This entry finds the pressure at which the volume per atom of AlB3N4 (Imm2) reaches 9.706 Å³, within 0.020 Å³. Calculations with PBE+D3(BJ) in VASP supply each value. Runs are possible at 0, 0.5, 1 and 1.5 GPa only.

The initial setting is 0 GPa, and the result is 9.853 Å³.
The value so far is too high. Since pressure lowers the volume per atom, the search moves to 1 GPa, which gives 9.565 Å³.
A straight line through the two latest results meets the target near 0.51 GPa. The closest available setting is 0.5 GPa, which gives 9.699 Å³.
This meets the target of 9.706 Å³ within the tolerance, so no further run follows.